Which of 9 crystals of space group I-42m that contain phosphorus has a lattice parameter a of 5.98 Å, within 0.02 Å? Candidates are calculated one at a time with GFN1-xTB in tblite 0.8.0.

For all candidates, the mean atomic mass is known in advance, as listed below.

```
candidate	mean atomic mass (u)
In4As3P	89.38
Al4AsP3	34.47
Al4SbAsP2	45.82
In4SbAsP2	89.74
Ga4As3P	66.83
Ga4SbAsP2	67.19
In4SbP3	84.25
In8As7P	92.12
In4AsP3	78.39
```

Earlier results are available for crystals of space group I-42m that contain phosphorus. They show that the lattice parameter a mostly rises with the mean atomic mass, so a higher mean atomic mass points to a larger lattice parameter a. This guides the selection. Candidate 1 is Al4SbAsP2. Its lattice parameter a is 5.63 Å. The value lies below the target. The next choice is In4AsP3, with a higher mean atomic mass of 78.39 u. It gives 5.99 Å. At 5.99 Å, In4AsP3 meets the target of 5.98 Å, after two runs.